**Using the share of Al replaced by In to reach a given mean nearest-neighbour distance for AlN (rock salt)**

The task is to find the share of Al replaced by In at which AlN (rock salt) has a mean nearest-neighbour distance of 2.193 Å, within 0.020 Å. The calculations are carried out with PBEsol in Quantum ESPRESSO. Calculations are possible at 0, 25, 50, 75 and 100 %, but not at any setting in between.

The first calculation is made at 0 % and gives 2.022 Å. At the extreme setting the value is too low. With no setting further out to try, the search has to continue on the opposite side, and 50 % is the next candidate. Its result is 2.205 Å. This result is close enough to the target, so no further runs are needed.